At what strain along [010] under uniaxial stress does the band gap of Zn5Te2S3 (C2) come to 1.427 eV, give or take 0.004 eV? This search answers the question with PBEsol calculations run in GPAW. Runs are available at 0, +1, +2 and +3 % and at no other settings.

The first run, at +1 %, gives 1.453 eV.

Since the result is above the target and one run gives no direction, we add a run at +2 %, which yields 1.425 eV. The result is close enough to the target of 1.427 eV, and no further runs are needed.